## The biaxial strain in the plane normal to [001] that gives Sn (I4_1/amd) a chosen shortest interatomic distance

This entry finds the biaxial strain in the plane normal to [001] at which the shortest interatomic distance of Sn (I4_1/amd) reaches 2.962 Å, within 0.002 Å. Calculations with PBE in the unnamed plane-wave code supply each value. Only the settings -4.59, -4.45, -3.35, -1.04, -0.63, 0, +0.86, +2, +2.19 and +3.88 % are available for this search.

At 0 %, the first calculation gives 3.081 Å. The current value is too high. It is known that stretching a crystal usually moves its atoms apart. This points the search to -4.45 %, and the run there gives 2.962 Å. The value falls within the tolerance of the target, which ends the search.